## Tuning the effective hole mass of PH2SeC8F3 (P-1) by pressure

The aim of this series is to determine at which pressure the effective hole mass of PH2SeC8F3 (P-1) reaches 2.02 mₑ, within 0.06 mₑ. Calculations with optB88-vdW in CP2K are used to answer this. The geometries were not relaxed in the present calculations. They had been relaxed earlier with HSE06+D3. The runs are restricted to 0, 1.5, 3 and 6 GPa, and no other settings are available.

The initial run was made at 0 GPa and produced 2.68 mₑ.

The first run used the setting at one end of the range, and its value came out too high. That leaves only the settings on one side, so 1.5 GPa is tried next. It gives 2.05 mₑ.

This lies within the tolerance of the target, and the search is concluded after two runs.